The aim here is to find the share of N replaced by C for which YSc3Al2N6 (Cm) has a gap between filled and empty levels of 0.24 eV, to within 0.10 eV. Calculations were carried out with VASP at the r2SCAN level. Runs are available at 0, 5.56, 8.33 and 16.67 % and at no other settings.

Starting at 5.56 %, we obtain 0.86 eV. The value is too high. A further run at 16.67 % was needed to determine the direction of the trend, and gives 0.31 eV. This lies within the tolerance, and the search ends here.